Searching over the biaxial strain in the (11-20) plane to reach a target mean nearest-neighbour distance for GaAl3N4 (R-3m)

For GaAl3N4 (R-3m), we looked for the biaxial strain in the (11-20) plane at which the mean nearest-neighbour distance was 2.0622 Å, give or take 0.0020 Å. We ran PBE in VASP at one setting after another. We restricted ourselves to -1.5, -0.75, 0, +0.75 and +1.5 %, because no calculations could be carried out at any other setting.

We began with a run at -0.75 %, which gave 2.0360 Å. We were too low at this stage. Since stretching a crystal usually moves its atoms apart, we moved to +0.75 %, on the side that should correct this. That run gave 2.0565 Å. We drew a straight line through the last two results. It crossed the target at about +1.17 %, so we ran the nearest available setting, +1.5 %, and got 2.0621 Å. Since this was close enough to the target of 2.0622 Å, no further runs were needed.